## Selecting one of the crystals of four elements by its mean nearest-neighbour distance

The search covers 15 crystals of four elements. The goal is a mean nearest-neighbour distance within 0.04 Å of 3.09 Å, computed with LDA in CP2K for one candidate after another. Known values of mean atomic mass for all candidates:

| candidate | mean atomic mass (u) |
|---|---|
| Ga4SbAsP2 (I-4) | 67 |
| GaIn3As3P (Pmm2) | 84 |
| CsRbSnI6 (P4_2/mmc) | 122 |
| Na4SeSO8 (F222) | 24 |
| Y2AlGaN4 (Imma) | 41 |
| SnBi2P2I2 (R3m) | 122 |
| Y4AsClO4 (P2/m) | 53 |
| MgAl2Se2S2 (R-3m) | 43 |
| Y2ScGaN4 (C2/m) | 44 |
| ZnHg3Se2S2 (P3m1) | 111 |
| Cu3AsSe2S2 (Cmm2) | 61 |
| Cs2CdSe2O6 (R-3m) | 57 |
| Mg2CdSn5Se8 (Pm) | 87 |
| Al7InP4N4 (Cm) | 30 |
| GaInSbN (R3m) | 80 |

In earlier results on crystals of four elements, the mean nearest-neighbour distance was mostly larger for those with a higher mean atomic mass. This trend guides the choice. The first candidate is Y2AlGaN4, with a mean nearest-neighbour distance of 2.18 Å. This is too low, so the next candidate has a higher mean atomic mass: CsRbSnI6, at 122 u. It gives 3.11 Å. This is the crystal the search was looking for. It took two runs.